### Minimum direct gap across crystals of space group C2/m: locating a match

Task: among 9 crystals of space group C2/m, find one with a minimum direct gap of 0.7 eV, within 0.1 eV. The minimum direct gap is calculated one candidate at a time with PBE in CP2K. Structures come from an earlier relaxation with PBE+D3(BJ). Known in advance, the mean atomic mass of each candidate is listed below:

| candidate | mean atomic mass (u) |
|---|---|
| Zr3Se4S2 | 72.63 |
| HfPt2Se6 | 115.83 |
| TaSbF8 | 45.47 |
| HfSn2S6 | 67.59 |
| HfPt2S6 | 84.56 |
| PtSnS4 | 73.67 |
| TiZnO3 | 32.25 |
| ScAuI4 | 124.92 |
| PtSnSe2S2 | 89.31 |

In earlier results on crystals of space group C2/m, mean atomic masses and minimum direct gaps mostly move in opposite directions: a higher mean atomic mass, a smaller minimum direct gap. That guides the choice.

A first run on HfSn2S6 returns a minimum direct gap of 1.0 eV. The last result is above the target, so the search moves to a higher mean atomic mass. HfPt2S6, with 84.56 u, gives 1.1 eV. Mean atomic mass pointed one way, but the result for HfPt2S6 went the other. The rule of thumb has limits. To bring the value down, the next candidate has a higher mean atomic mass: PtSnSe2S2 (89.31 u). It returns 1.0 eV. To bring the value down, the next candidate has a higher mean atomic mass: HfPt2Se6 (115.83 u). It returns 0.7 eV. This is the crystal that was looked for.